Finding the share of Si replaced by Sb that gives PdPtSi2 (Pmn2_1) the wanted distance to the site's neighbours

The target was a distance to the site's neighbours of 2.7797 Å for PdPtSi2 (Pmn2_1), with a tolerance of 0.0090 Å, and the setting to find was the share of Si replaced by Sb. All runs used PBE in VASP 6.6.1. The calculations could only be run at 0, 6.25, 12.5 and 25 %.

I started at 0 %, which gave 2.6155 Å. The result from the first run, made at an end setting, was too low. Because no setting existed past that end, the search could only continue in one direction, and 6.25 % gave 2.7633 Å. The last step had gone the right way but not far enough, so the next run was at 12.5 %, further on. It gave 2.7849 Å. With that run inside the tolerance, the search was complete after three runs. Interpolating between the runs, exactly 2.7797 Å would have been reached at about 11.00 %.